The question here is which of 10 crystals of space group R3m has a minimum optical phonon frequency of 44.63 cm⁻¹, within 3.00 cm⁻¹. We calculate the minimum optical phonon frequency one candidate at a time with PBE in CP2K. For every candidate we already know the mean atomic mass, listed below.

```
candidate,mean atomic mass (u)
In2CS,68
AlInSbAs,85
CdZnS2,60
SrHfO3,63
Hg4Te3Se,158
ScBN2,21
AlInAsP,62
GaInAsP,73
ZnSnTeSe,98
YZnGaO4,41
```

Among crystals of space group R3m, earlier results show that a higher mean atomic mass mostly comes with a lower minimum optical phonon frequency. This guides which candidate we try next.

Starting with In2CS, the minimum optical phonon frequency is 66.48 cm⁻¹. The result exceeds the target, so a higher mean atomic mass is needed. AlInSbAs has 85 u and gives 45.63 cm⁻¹. That settles it: this is the crystal we were looking for, found after two runs.